For GaSb (P4/mmm), I need the pressure that brings the volume per atom to 22.20 Å³, within 0.10 Å³. The runs use PET-OMAD-S in UPET 0.3.1. I have no settings other than 0, 1.5, 3 and 6 GPa to work with.

First run, at 0 GPa: 22.90 Å³. I need to correct a value that is too high. Given that pressure lowers the volume per atom, the setting to try is 3 GPa. It yields 21.64 Å³. The last two points, joined by a straight line, put the target near 1.7 GPa. Closest available: 1.5 GPa. It gives 22.22 Å³. That meets the target of 22.20 Å³, and I end the search.